Using UPET with PET-OMat-S, we calculate the bulk modulus of 11 crystals of space group I4mm one at a time, until one reaches 81.12 GPa within 6.00 GPa. Known values of the mean nearest-neighbour distance, taken from earlier calculations, are given for all candidates in the table.

| candidate | mean nearest-neighbour distance (Å) |
|---|---|
| CoNi2Pd2 | 2.5606 |
| Li3Be4AgP4 | 2.3441 |
| NaRhGe3 | 2.6111 |
| VAlMo | 2.6435 |
| ScAlGaN3 | 2.0392 |
| AgAu5Pt6 | 2.8168 |
| Cu2AuPdSn2 | 2.6941 |
| YCdPt | 2.9523 |
| SrAg2BiP | 2.8374 |
| WMoN2 | 2.0874 |
| Fe4CoNi5Ru2 | 2.5263 |

For crystals of space group I4mm, earlier results mostly pair a larger mean nearest-neighbour distance with a lower bulk modulus. Candidates are picked with this in mind.

A first run on Cu2AuPdSn2 yields 93.40 GPa.

With the result too high, we turn to AgAu5Pt6, which has a larger mean nearest-neighbour distance (2.8168 Å). Result: 169.08 GPa.

The result of AgAu5Pt6 moved away from the target, against the rule of thumb, so mean nearest-neighbour distance is not all that counts. The search continues. With the result too high, we turn to YCdPt, which has a larger mean nearest-neighbour distance (2.9523 Å). Result: 84.28 GPa.

With this result, the crystal that was looked for is found after three runs.